Which of 9 crystals of space group P4/mmm has an elastic constant C11 of 107.7 GPa, within 6.0 GPa, is determined by calculating the elastic constant C11 of one candidate at a time with MACE-MPA-0 in MACE 0.3.16. The mean nearest-neighbour distance of each candidate is known from earlier calculations and is listed below.

```
candidate,mean nearest-neighbour distance (Å)
BaHf2SnO6,2.253
Y2PBr2Cl,2.800
Ba2NbGaO6,2.174
Ti2ZnNi,2.641
Fe5CoNiPt,2.534
Ba2NbFeO6,2.181
Ti2NiMo,2.681
ZrNbN2,2.264
TiCrN2,2.054
```

Earlier results show that for crystals of space group P4/mmm the elastic constant C11 is mostly lower when the mean nearest-neighbour distance is larger. The choice of candidates follows this trend.

1. For the first candidate, Fe5CoNiPt, the elastic constant C11 comes out as 210.6 GPa.
2. Since the value exceeds the target, the search moves to a larger mean nearest-neighbour distance and takes Y2PBr2Cl (2.800 Å). Its result is 109.5 GPa.

With this result the target of 107.7 GPa is met within the tolerance, and the search among the crystals ends here.